### Setting the volume per atom of Ag3Sn (Pmmn) by variation of strain along [010] under uniaxial stress

The strain along [010] under uniaxial stress giving a volume per atom of 19.01 Å³ ± 0.01 Å³ for Ag3Sn (Pmmn) is sought. Runs are made with HSE06 in the unnamed plane-wave code. Calculations can be carried out at -1.5, -0.75, 0, +0.75 and +1.5 % and at no other settings.

Run 1, at 0 %: 19.07 Å³.

Result so far: too high. It is known that stretching a crystal usually gives it more volume. Accordingly, -0.75 % was run next and gave 19.01 Å³.

This falls within the tolerance, so no further settings were tried.